A search over biaxial strain in the (001) plane for a given Fermi velocity in NiCu (P4/mmm)

The aim here is a Fermi velocity of 3.016 ×10⁵ m/s for NiCu (P4/mmm), accurate to 0.010 ×10⁵ m/s, and the setting to vary is the biaxial strain in the (001) plane. All runs use PBEsol in VASP 6.6.1. It is worth stating the constraint explicitly: the only settings available for runs are -2.4, -1.6, -0.8 and 0 %.

At 0 %, the starting point, the result is 2.942 ×10⁵ m/s. The first run used a setting at one end of the available range, and its value came out too low. Only settings on one side remain, so the next run uses -0.8 %. It gives 3.017 ×10⁵ m/s. With this the target of 3.016 ×10⁵ m/s is reached within the tolerance, and the search ends after two runs. An interpolation between the runs places exactly 3.016 ×10⁵ m/s at roughly -0.789 %.